### Screening of crystals that contain nickel for a specified bulk modulus

Which of 15 crystals that contain nickel has a bulk modulus of 141.93 GPa, within 5.00 GPa? Candidates are calculated one by one, using PET-MAD-S 1.6 in UPET. For each candidate, the volume per atom from previous calculations is tabulated below.

```
candidate  structure  volume per atom (Å³)
Ni3Sn2P2        R-3m                  15.6
NiSi2       fluorite                  12.9
NiCu2O3     P4_2/mmc                  10.3
NiTe2           Pa-3                  21.9
ZrNi       CsCl type                  16.3
Ni2SO         P4/mmm                  10.8
Ni2NF          P-4m2                  10.2
MgNi       CsCl type                  13.6
KNaNiF6        F-43m                  13.3
NiO        rock salt                   8.7
NiSi           P2_13                  11.2
GaNi       CsCl type                  11.9
ZnNi       CsCl type                  11.5
Co2NiPbO4       P2/m                  10.8
AlNi       CsCl type                  11.7
```

Past results for crystals that contain nickel suggest that a larger volume per atom mostly means a lower bulk modulus, and this is used to guide the search.

We began with KNaNiF6, which gives 28.51 GPa. The value falls short of the target. We therefore moved to Ni2NF, whose volume per atom is smaller at 10.2 Å³, and obtained 152.68 GPa. From the last two results, a linear estimate puts the target at a volume per atom of roughly 10.5 Å³. Among those left, NiCu2O3 is nearest with 10.3 Å³. It yielded 169.42 GPa. NiCu2O3 departs from the rule of thumb, its result lying further from the target, so the volume per atom alone is an imperfect guide. Since the value is too high, the search moves to a larger volume per atom and takes GaNi (11.9 Å³), which yields 145.04 GPa. The search is complete after four runs: GaNi, with a value of 145.04 GPa.